The task is to find, among 16 crystals that contain arsenic, one with a maximum zone-centre phonon frequency without LO shift of 287.7 cm⁻¹, give or take 10.0 cm⁻¹. Candidates are calculated one by one with PET-OMat-S in UPET.

The table below gives the mean atomic mass, already known, for each of the candidates.

| candidate | mean atomic mass (u) |
|---|---|
| Mn3Ni3AsP2 (P-62m) | 53.08 |
| ScAlAsP (Pmn2_1) | 44.46 |
| ZnTlAsSe (R3m) | 105.91 |
| In7As6P (R3m) | 91.73 |
| AlIn2AsN2 (Pm) | 59.93 |
| GaInAsN (Pmm2) | 68.37 |
| Cu3AsP (Pmm2) | 59.31 |
| Rh4PbAs (R-3m) | 115.63 |
| LiAsSe2 (R-3m) | 59.95 |
| Ga2InSbAs2 (I-4m2) | 87.64 |
| Al4SbAs2P (P-42m) | 51.31 |
| AlPbAsSe (P4/mmm) | 97.02 |
| GaIn3As4 (Cm) | 89.23 |
| In2BSb2As (I-4m2) | 93.15 |
| Rb5Cd2As3 (I4/mmm) | 87.69 |
| MgBe2As2 (P-3m1) | 38.43 |

Earlier results for crystals that contain arsenic show that those with a higher mean atomic mass mostly have a lower maximum zone-centre phonon frequency without LO shift, which helps to guide the choice.

We start with Cu3AsP, which gives 343.4 cm⁻¹.

That is too high, so the next candidate should have a higher mean atomic mass: GaInAsN, with 68.37 u. It gives 424.0 cm⁻¹.

GaInAsN goes the wrong way, which shows that the mean atomic mass alone does not decide the outcome. The search continues. Since the value is above the target, a crystal with a higher mean atomic mass comes next. In2BSb2As, whose mean atomic mass is 93.15 u, yields 459.4 cm⁻¹.

Contrary to the rule of thumb, In2BSb2As takes us further from the target, a reminder that the mean atomic mass is not the whole story. We carry on. To bring the value down, the next choice has a higher mean atomic mass: Rh4PbAs, at 115.63 u, giving 279.0 cm⁻¹.

This is the crystal being sought, so the search ends here.